This page records a search among 9 crystals of space group C2/m for a formation energy of -0.3668 eV/atom, within 0.0500 eV/atom. Each candidate is calculated in turn with PBEsol in VASP 6.6.1.

Known values of mean atomic mass for all candidates are given in the following table.

| candidate | mean atomic mass (u) |
|---|---|
| CoRhIr2 | 136.57 |
| InNi2 | 77.40 |
| Nb2As3 | 82.12 |
| Ta5Ag3 | 153.55 |
| La5SbN4 | 87.23 |
| Sb3Se4Br | 95.13 |
| Sn4Te2SeS | 105.13 |
| Al3Ni2Cu3 | 48.62 |
| Sc2InCu3O6 | 40.95 |

Previous calculations on crystals of space group C2/m mostly show a higher formation energy for those with a higher mean atomic mass. The search was guided accordingly. Sc2InCu3O6 is calculated first, and its formation energy comes out as -1.9981 eV/atom. Since the value is too low, a higher mean atomic mass is looked for. CoRhIr2 (136.57 u) is chosen and gives 0.0159 eV/atom. Fitting a straight line to the last two results gives a mean atomic mass of about 118.40 u. So Sn4Te2SeS is next, at 105.13 u. Its result is -0.3588 eV/atom. This crystal matches the target of -0.3668 eV/atom within the tolerance and is taken as the result of the search.